**The effective electron mass across crystals that contain sodium and how to locate a target value**

Among 10 crystals that contain sodium, we look for an effective electron mass of 0.603 mₑ, within 0.040 mₑ. The effective electron mass of each candidate is calculated in turn, with PBEsol in VASP. The following table gives the band gap for each candidate, as obtained in earlier calculations.

```
candidate	band gap (eV)
Na4Mg3ZnAs4 (I-42m)	0.8
Na4GeO3 (Cc)	1.9
NaF (rock salt)	6.2
NaZr2BiO6 (Pmm2)	3.1
Na2Li2TeO (R-3m)	0.6
NaSrSb (half-Heusler)	1.6
NaLiO2 (Cmcm)	2.0
NaCaSb (P4/nmm)	0.9
NaLi7HfO6 (P1)	4.8
NaLi2Bi (Heusler)	0.4
```

Among crystals that contain sodium, a larger band gap has mostly gone with a larger effective electron mass in earlier results. This tells us where to look first.

We begin with NaCaSb, which gives 0.446 mₑ. To bring the result up, we pick a crystal with a larger band gap, namely NaSrSb at 1.6 eV. The calculation gives 0.175 mₑ. The result for NaSrSb moved away from the target, against the rule of thumb. So band gap is not all that counts, and we carry on with the search. Since we are below the target, we move to a larger band gap. The candidate is NaZr2BiO6 (3.1 eV), and it gives 0.504 mₑ. Since we are below the target, we move to a larger band gap. The candidate is NaLi7HfO6 (4.8 eV), and it gives 0.597 mₑ. That is within the tolerance, so this crystal is the one we wanted.